# Which biaxial strain in the (001) plane gives the target in-plane stress for SnO2 (C2)

I wanted to find the biaxial strain in the (001) plane at which SnO2 (C2) had an in-plane stress of −0.487 GPa, to within 0.060 GPa, and ran PBEsol calculations in VASP to find it. Only the settings -2, -1, +1 and +2 % were available for runs, so I could not check anything in between.

My first run was at +1 %. It gave 0.296 GPa. Since more stretching needs more tensile stress and the current value was too high, the next run went to −1 %. That run gave −0.271 GPa. A linear estimate from the previous two points gave about −1.8 %. I ran the nearest available setting, −2 %, which gave −0.524 GPa. That was within the tolerance of the target, so the search stopped there.